Which of the crystals that contain aluminium has the minimum direct gap we want

The question is which of 9 crystals that contain aluminium reaches a minimum direct gap of 1.802 eV, give or take 0.100 eV. Each candidate gets its own PBEsol calculation in VASP 6.6.1. Earlier calculations give us the volume per atom for each candidate, listed here:

| candidate | volume per atom (Å³) |
|---|---|
| NbAlO4 (C2/c) | 9.4 |
| YAl2N3 (Immm) | 10.5 |
| AlGaB2N4 (P-42m) | 8.2 |
| Al4SbAs2P (P3m1) | 23.8 |
| Al2InAs2P (Imm2) | 23.7 |
| YAl2InN4 (R3m) | 10.9 |
| AlGa5As6 (Pm) | 22.8 |
| AlIn3N4 (P3m1) | 14.2 |
| AlGaIn3As3P2 (Cm) | 24.8 |

So to pick the next candidate, we lean on what earlier results show for crystals that contain aluminium: those with a larger volume per atom mostly have a smaller minimum direct gap. First up is AlGa5As6: 0.600 eV. Since the result is below the target, we pick AlIn3N4 with its smaller volume per atom of 14.2 Å³. That gives 0.224 eV. So AlIn3N4 took us further from the target, even though volume per atom said otherwise. Volume per atom is only a rough guide, and the search continues. Since the result is below the target, we pick AlGaB2N4 with its smaller volume per atom of 8.2 Å³. That gives 3.239 eV. A linear estimate from the last two runs points to a volume per atom of around 11.1 Å³. So next is YAl2InN4, at 10.9 Å³, and the result is 1.837 eV. This crystal fits, and the search ends after four runs.